**The band gap of crystals of three elements: a search for a given value**

Among 11 crystals of three elements, a crystal with a band gap of 0.970 eV within 0.100 eV is sought. The candidates are calculated one after another with PBE in GPAW 26.7.0. The calculations were carried out on structures that had already been relaxed with PBEsol. The table below lists the known mean atomic mass of each candidate.

| candidate | mean atomic mass (u) |
|---|---|
| SrZrO3 (Cmcm) | 45.4 |
| Li8SnO6 (P6_3cm) | 18.0 |
| ZnHg3Se4 (P3m1) | 122.9 |
| LiNbO3 (R3) | 29.6 |
| Al2GaSb3 (Cc) | 81.5 |
| Si2Ge5C (P3m1) | 53.9 |
| ScAlN2 (C2/m) | 25.0 |
| Cs2TiF6 (P-3m1) | 47.5 |
| In2SbP (P4/mmm) | 95.6 |
| CdNi3P (Pm-3m) | 63.9 |
| La2Ti2O7 (Fd-3m) | 44.1 |

Earlier results for crystals of three elements show that those with a higher mean atomic mass mostly have a smaller band gap. This trend was used to guide the choice of candidates.

Calculation of SrZrO3 as the first candidate yields 3.618 eV. This result is too high, so a crystal with a higher mean atomic mass is taken next: In2SbP, with a mean atomic mass of 95.6 u. It gives 0.000 eV. A linear estimate from the two most recent results suggests a mean atomic mass of roughly 82.1 u. The closest candidate left is Al2GaSb3, at 81.5 u, which yields 0.962 eV. This crystal is therefore the one that was sought, and the search was concluded after three runs.